Locating a specified substitution energy among oxygen-doped crystals that contain nitrogen

Candidates: 10 oxygen-doped crystals that contain nitrogen. The substitution energy of each is calculated in turn with MACE-MPA-0+D3(BJ) in MACE until one reaches −1.436 eV within 0.040 eV. For each candidate, distance to the site's neighbours is already available from earlier calculations:

| candidate | crystal structure | defect | mean distance to neighbours (Å) |
|---|---|---|---|
| Si2SnN4 | Cc | O-doped, cell of 28 atoms | 1.80 |
| Sc3AlN4 | I4/mmm | O-doped, cell of 32 atoms | 2.23 |
| Hf3N4 | I-43d | O-doped, cell of 28 atoms | 2.43 |
| BN | – | O-doped, sheet, cell of 32 atoms | 1.47 |
| Ge3N4 | P6_3/m | O-doped, cell of 28 atoms | 1.94 |
| Si3Ge3N8 | C2 | O-doped, cell of 28 atoms | 1.90 |
| Al2GaN3 | I4/mmm | O-doped, cell of 30 atoms | 2.13 |
| GaN | zinc blende | O-doped, cell of 32 atoms | 2.05 |
| In3P2N | Pm | O-doped, cell of 24 atoms | 2.32 |
| Si2GeN4 | P2_1/m | O-doped, cell of 28 atoms | 1.85 |

Among oxygen-doped crystals that contain nitrogen, distance to the site's neighbours and substitution energy mostly move in opposite directions in earlier results: a larger distance to the site's neighbours goes with a lower substitution energy. The search uses this.

1. The first candidate is O-doped Sc3AlN4, with a substitution energy of −3.298 eV.
2. Since the value falls short of the target, O-doped BN is chosen next for its smaller distance to the site's neighbours of 1.47 Å. Result: −1.450 eV.

The target of −1.436 eV is met by this crystal, and the search stops here.